# Screening crystals of four elements by band gap

The target is a band gap of 3.6 eV, with a tolerance of 0.1 eV. We compute candidates from 15 crystals of four elements one after the other, using HSE06@PBE in GPAW. A relaxation with r2SCAN precedes these calculations and fixes the structures. We start from the mean atomic mass, which is known for all candidates:

| candidate | structure | mean atomic mass (u) |
|---|---|---|
| ZrSnPb2O6 | Imm2 | 72 |
| Mg2ZnCd3Te6 | C222 | 101 |
| LaZrNO2 | Pmma | 55 |
| ZrBN2Cl | I-4m2 | 33 |
| ZnHgSnTe3 | Cm | 128 |
| Al5In2As6P | Cm | 60 |
| Sr2MgGe2O7 | P-42_1m | 38 |
| Na4Mg2SeS3 | P1 | 32 |
| Ca2LaRuO6 | R-3 | 42 |
| KLaHf2O6 | P4/mmm | 63 |
| Al3GaCd2S8 | C2 | 45 |
| Sr3Zr2PbO9 | P4/mmm | 53 |
| HfZnAl2N4 | Pm | 44 |
| K2GeSnBr6 | Pm | 75 |
| Rb2Pt3Se2S2 | Fmm2 | 109 |

Among crystals of four elements, a higher mean atomic mass has mostly gone together with a smaller band gap in earlier results, and the search makes use of this.

1. We start with LaZrNO2. The calculation gives 2.5 eV.
2. The result lies below the target. We move to a lower mean atomic mass and choose Na4Mg2SeS3 (32 u), which yields 3.5 eV.

This crystal matches the target of 3.6 eV, and the search stops after two runs.